**Which of the crystals that contain zinc has the wanted volume per atom**

The aim is to find, among 16 crystals that contain zinc, one with a volume per atom of 20.9 Å³, within 0.9 Å³. Candidates are calculated one by one with MACE-MPA-0 in MACE.

For every candidate the mean atomic mass is known in advance:

```
candidate          mean atomic mass (u)
ZrTiZn2O6 (R-3)                      37
ZnCd2Te3 (I-4m2)                    112
Zn4Te2SeS (P2/m)                     78
MgHfZnSiO6 (R3)                      39
ZnHgPbS3 (P3m1)                      95
Mg2Zn5CdO8 (P1)                      38
ZnBe3TeSe2S (Cm)                     51
ZnGeSn2O4 (Cm)                       55
La2MnZnO6 (R-3)                      49
Mg3ZnCd2O6 (Cm)                      38
Zn5Cd2Ni5 (P-3m1)                    70
Zn3AlInPt3 (Amm2)                   115
Y6ZnInC2 (P4/mmm)                    74
Mg3Zn2GeO6 (P3m1)                    31
Ca3Zn4As4 (Immm)                     62
Mg2ZnPbTe4 (R3m)                    104
```

In earlier results for crystals that contain zinc, mean atomic mass and volume per atom mostly rise together. A candidate with a higher mean atomic mass is therefore expected to have a larger volume per atom. The search starts with MgHfZnSiO6, which gives 10.3 Å³. The result falls short of the target, so a crystal with a higher mean atomic mass follows. Zn4Te2SeS, with 78 u, gives 20.8 Å³. This crystal meets the target of 20.9 Å³, and the search ends after two runs.